The biaxial strain in the (0001) plane is adjusted until the volume per atom of ThNi5 (P6/mmm) lies within 0.020 Å³ of 13.596 Å³. Each run uses PBEsol as implemented in the unnamed plane-wave code. Each calculation must use one of the settings -0.75, 0, +0.75 and +1.5 %. Settings outside this list are not available.

The initial setting is -0.75 %. It gives 13.345 Å³.

It is known that stretching a crystal usually gives it more volume. With the current value too low, this fixes the side on which the next setting lies. The run at 0 % gave 13.473 Å³.

The last two runs suggest, by a linear estimate, a setting of about +0.72 %. The closest available one is +0.75 %. It gives 13.600 Å³.

With this result, the target of 13.596 Å³ is met within the tolerance. The search is complete.